# MgSnN2 (R3m): steering its lattice parameter a with the share of Sn replaced by Si

For MgSnN2 (R3m), the goal is a lattice parameter a of 3.0995 Å, with a tolerance of 0.0200 Å. The setting to vary is the share of Sn replaced by Si, and each run is a PBE calculation in the unnamed plane-wave code. The available runs cover 0, 25, 50, 75 and 100 % and nothing in between.

At 25 %, the first calculation yields 3.3535 Å. That is too high, and a single run does not show which way to go, so a second run follows at 50 %. It gives 3.2672 Å. The last two results, joined by a straight line, suggest about 99 %. At 100 %, the nearest setting on offer, the value is 3.0982 Å. With the target reached within the tolerance, no further runs are needed. In total the search took three runs.

Listed below, in order of execution, are the runs that the text has just walked through.

| share replaced (%) | a (Å) |
|---|---|
| 25 | 3.3535 |
| 50 | 3.2672 |
| 100 | 3.0982 |